Which of 17 films that contain lithium has an ionisation energy of 7.18 eV, within 0.10 eV? I calculate the ionisation energy with HSE06@PBE in GPAW, one candidate at a time. For the structures, I used the result of a relaxation with PBEsol done before these runs. The table gives the band gap of each candidate, taken from earlier calculations.

```json
[
  {"candidate": "RbLiF2(001)", "crystal structure": "C2/c", "film": "11.6 Å", "band gap (eV)": 7.08},
  {"candidate": "Li2NbBiO6(11-20)", "crystal structure": "R-3", "film": "5.2 Å", "band gap (eV)": 2.66},
  {"candidate": "Li2AlGaO4(010)", "crystal structure": "C2/m", "film": "4.3 Å", "band gap (eV)": 3.68},
  {"candidate": "LiBeBO3(010)", "crystal structure": "P-1", "film": "11.9 Å", "band gap (eV)": 6.31},
  {"candidate": "Li2PdO2(010)", "crystal structure": "Immm", "film": "3.8 Å", "band gap (eV)": 3.00},
  {"candidate": "BaLiGaP2(100)", "crystal structure": "I-4m2", "film": "7.9 Å", "band gap (eV)": 0.68},
  {"candidate": "NaLiAsPN4(100)", "crystal structure": "I-4", "film": "12.4 Å", "band gap (eV)": 2.25},
  {"candidate": "LiIO3(10-10)", "crystal structure": "P6_3", "film": "4.7 Å", "band gap (eV)": 5.89},
  {"candidate": "LiSiNO(100)", "crystal structure": "Pca2_1", "film": "13.0 Å", "band gap (eV)": 5.14},
  {"candidate": "LiHC2O2(010)", "crystal structure": "P-1", "film": "14.1 Å", "band gap (eV)": 4.50},
  {"candidate": "LiAgCl2(110)", "crystal structure": "–", "film": "7 Å, Ag at the surface", "band gap (eV)": 3.51},
  {"candidate": "Li2SnO3(100)", "crystal structure": "Cmc2_1", "film": "5.0 Å", "band gap (eV)": 4.13},
  {"candidate": "LiZnN(110)", "crystal structure": "half-Heusler", "film": "10.3 Å", "band gap (eV)": 1.69},
  {"candidate": "Li4BrCl3(010)", "crystal structure": "C2/m", "film": "9.1 Å", "band gap (eV)": 5.88},
  {"candidate": "LiC(010)", "crystal structure": "Immm", "film": "7.2 Å", "band gap (eV)": 3.90},
  {"candidate": "Li2ZrN2(10-11)", "crystal structure": "P-3m1", "film": "5.0 Å", "band gap (eV)": 2.28},
  {"candidate": "NaLiSb2Se4(010)", "crystal structure": "Cm", "film": "5.7 Å", "band gap (eV)": 1.06}
]
```

For films that contain lithium, earlier results link a larger band gap to a higher ionisation energy in most cases. I pick candidates with this in mind. First I calculate NaLiAsPN4(100) and get 5.32 eV. That is too low, so I take a crystal with a larger band gap next: LiHC2O2(010), whose band gap is 4.50 eV. It gives 7.30 eV. From the last two results, a linear estimate puts the target at a band gap of about 4.36 eV. Among the remaining crystals, Li2SnO3(100) is closest with 4.13 eV. It gives 7.51 eV. The result for Li2SnO3(100) moved away from the target, against the rule of thumb, so the band gap is not all that counts. I continue the search. To bring the value down toward the target, we try Li2AlGaO4(010), with a smaller band gap of 3.68 eV. The result is 6.64 eV. Linear estimate from the last two runs: a band gap of about 3.96 eV. Of those left, LiC(010) (3.90 eV) is nearest and gives 7.12 eV. With this crystal the search is complete after five runs.